### Setting the pressure so that SiGeO4 (P6_3mc) has the required mean nearest-neighbour distance

Find the pressure that brings the mean nearest-neighbour distance of SiGeO4 (P6_3mc) to 1.567 Å within 0.003 Å. Calculations use PET-OMAD-S in UPET 0.3.1. Calculations can only be run at the following settings: 0, 5, 10 and 20 GPa.

At 0 GPa the result is 1.628 Å. The value so far is too high. Since pressure usually brings the atoms closer together, the next setting to try is 10 GPa, which gives 1.593 Å.

Linearly, the target would lie at about 17.4 GPa. The closest setting available is 20 GPa. It gives 1.566 Å. That lies within the tolerance, and the search is complete after three runs.